## A search over the strain along [001] under uniaxial stress for a target volume per atom of SnO2 (I4_1/amd)

We seek the strain along [001] under uniaxial stress at which SnO2 (I4_1/amd) has a volume per atom of 13.344 Å³. A deviation of 0.010 Å³ is accepted. The volume per atom is calculated with rigid-ion Morse, using LAMMPS 22 Jul 2025. Only the settings 0, +1, +2 and +3 % can be computed. Values between them are not available.

A first calculation at +1 % yields 13.299 Å³.

The current value is too low. We recall that stretching a crystal usually gives it more volume. This points to +3 % as the next setting, and the calculation gives 13.441 Å³.

A straight line through the last two runs reaches the target at about +1.6 %. The nearest available setting is +2 %. It gives 13.371 Å³.

The target of 13.344 Å³ falls between the results of +1 % and +2 %, which are adjacent settings. Both miss the tolerance. We therefore report +2 % as the closest, with 13.371 Å³. A linear estimate gives about +1.6 % for the target.